The aim is to find the pressure at which the density of InP (zinc blende) reaches 5.088 g/cm³ within 0.020 g/cm³. Each run uses LDA in Quantum ESPRESSO. Only the settings 0, 1.5, 3 and 6 GPa are available for calculation.

The first run, at 0 GPa, gives 4.904 g/cm³. The last result was too low. The relevant physical fact is that pressure raises the density. Accordingly, 3 GPa was chosen next. This run gave 5.096 g/cm³. The deviation from 5.088 g/cm³ is within the tolerance. In total, the search took two runs. Interpolation between the runs puts exactly 5.088 g/cm³ at about 2.88 GPa.